Which of 9 crystals with the zinc-blende structure has a band gap of 1.74 eV, within 0.03 eV? We calculate the band gap for one candidate at a time, using r2SCAN+SOC in VASP 6.6.1. The atomic positions and cell shapes had already been relaxed with PBE. The present calculations start from those structures. The mean atomic mass of every candidate is known beforehand and is shown below.

\begin{tabular}{lr}
\hline
candidate & mean atomic mass (u) \\
\hline
HfN & 96 \\
SiC & 20 \\
ZrC & 52 \\
NbN & 53 \\
InSb & 118 \\
WC & 98 \\
HfC & 95 \\
TiC & 30 \\
InP & 73 \\
\hline
\end{tabular}

Among crystals with the zinc-blende structure, a higher mean atomic mass has mostly gone with a smaller band gap in earlier results. This helps us decide which candidate to try.

The first candidate is WC, which gives 0.00 eV.

Too low. To bring the value up, we move to a lower mean atomic mass. The next candidate is SiC with 20 u, and it gives 1.73 eV.

This is within the tolerance of the target, so this crystal is the one we were looking for.